Finding the strain along [11-20] under uniaxial stress at which Ti3AlC2 (P6_3/mmc) reaches a set volume per atom

At which strain along [11-20] under uniaxial stress does the volume per atom of Ti3AlC2 (P6_3/mmc) come to 12.847 Å³? The tolerance is 0.010 Å³. Runs are done with PBE in VASP. The choice is limited to 0, +1, +2 and +3 %. Runs at other settings are not possible.

The first run is at 0 %. It gives 12.769 Å³. Stretching a crystal usually gives it more volume. The value so far is too low. So +2 % is tried next. It gives 12.930 Å³. A straight line through the last two runs reaches the target at about +1.0 %. The nearest available setting is +1 %. It gives 12.849 Å³. This lies within the tolerance. The search ends.

Each run from the steps above is listed here. The order is the order of the runs.

| strain (%) | volume per atom (Å³) |
|---|---|
| 0 | 12.769 |
| 2 | 12.930 |
| 1 | 12.849 |